The minimum direct gap of SiO2 (P3_221) should come to 8.27 eV (tolerance 0.01 eV). The biaxial strain in the (10-10) plane is varied, and each setting is calculated with mBJ in VASP 6.6.1. Before these calculations, all structures had been relaxed using PBE. The available settings are -1.2, 0, +1.2 and +2.4 %, and no others can be run.

At 0 % the result is 8.31 eV. With the value above target, the next run goes to +1.2 % to see the trend. It gives 8.27 eV. Close enough to 8.27 eV. Stopped after two runs.